One of 13 films that contain arsenic is to be identified whose ionisation energy comes to 5.53 eV, within 0.04 eV. The candidates are calculated in turn with PBE in GPAW.

From earlier calculations, the mean nearest-neighbour distance of the candidates is as follows.

<table>
<tr><th>candidate</th><th>crystal structure</th><th>film</th><th>mean nearest-neighbour distance (Å)</th></tr>
<tr><td>AlAs(11-20)</td><td>wurtzite</td><td>8.1 Å</td><td>2.4472</td></tr>
<tr><td>ZnAs(010)</td><td>Pbca</td><td>11.0 Å</td><td>2.4754</td></tr>
<tr><td>Mg2AsI(11-20)</td><td>R3m</td><td>8.8 Å</td><td>2.6092</td></tr>
<tr><td>K4BeAsP(11-20)</td><td>R3m</td><td>5.7 Å</td><td>2.6294</td></tr>
<tr><td>In3AsP2(11-20)</td><td>P3m1</td><td>8.5 Å</td><td>2.5690</td></tr>
<tr><td>BaGa2As2(010)</td><td>P2_1/c</td><td>20.2 Å</td><td>2.6595</td></tr>
<tr><td>Ga2InAs3(100)</td><td>I-4m2</td><td>4.2 Å</td><td>2.4777</td></tr>
<tr><td>Ga2BAs3(100)</td><td>Imm2</td><td>7.6 Å</td><td>2.2114</td></tr>
<tr><td>Al6SbAs4P(010)</td><td>Cm</td><td>12.3 Å</td><td>2.4523</td></tr>
<tr><td>InAs(110)</td><td>zinc blende</td><td>4.4 Å</td><td>2.6185</td></tr>
<tr><td>In2SbAs(100)</td><td>Pmn2_1</td><td>6.8 Å</td><td>2.7165</td></tr>
<tr><td>Al2GaAs3(100)</td><td>Imm2</td><td>6.1 Å</td><td>2.4728</td></tr>
<tr><td>Al2InAs3(11-20)</td><td>P3m1</td><td>6.2 Å</td><td>2.4985</td></tr>
</table>

Among films that contain arsenic, a larger mean nearest-neighbour distance has mostly gone with a lower ionisation energy in earlier results, and the choice is made accordingly.

The search begins with BaGa2As2(010). Its ionisation energy is 4.18 eV.

This is too low, so a crystal with a smaller mean nearest-neighbour distance is taken next: Al2GaAs3(100), with a mean nearest-neighbour distance of 2.4728 Å. It gives 5.25 eV.

A straight line through the two latest results reaches the target at a mean nearest-neighbour distance near 2.4239 Å. With 2.4472 Å, AlAs(11-20) is the nearest remaining candidate and gives 5.51 eV.

With this result the search among the crystals is complete, after three runs.